Among 10 crystals of space group P-3m1 that contain phosphorus, a crystal with a density of 6.06 g/cm³, within 0.20 g/cm³, was sought. Candidates were calculated one after another using LDA in VASP. Each candidate is listed below with its mean atomic mass, which was known before the search.

| candidate | mean atomic mass (u) |
|---|---|
| NaCu2Au2P4 | 74.2 |
| GaIn2AsP2 | 72.7 |
| AlIn2AsP2 | 65.6 |
| SrMg2P2 | 39.6 |
| NaNi2Au2P4 | 73.1 |
| NaAg2Au2P4 | 84.1 |
| Ge2P2Te | 67.0 |
| In2BAsP2 | 62.9 |
| Ta2NbP3 | 91.3 |
| MgBe2P2 | 20.9 |

Candidates were picked using a trend seen in earlier results for crystals of space group P-3m1 that contain phosphorus, where those with a higher mean atomic mass mostly showed a higher density.

NaAg2Au2P4 was calculated first and gave 7.01 g/cm³.

The result was above the target, so the next candidate had a lower mean atomic mass. This was NaCu2Au2P4 (74.2 u), which gave 6.73 g/cm³.

The value was too high. The search moved to a lower mean atomic mass with Ge2P2Te (67.0 u), which gave 5.05 g/cm³.

A straight line through the last two results gave about 71.3 u for the mean atomic mass at the target. The candidate left closest to this was GaIn2AsP2, at 72.7 u, and it gave 6.25 g/cm³.

The candidate GaIn2AsP2 gave 6.25 g/cm³, which met the target, and the search stopped after four runs.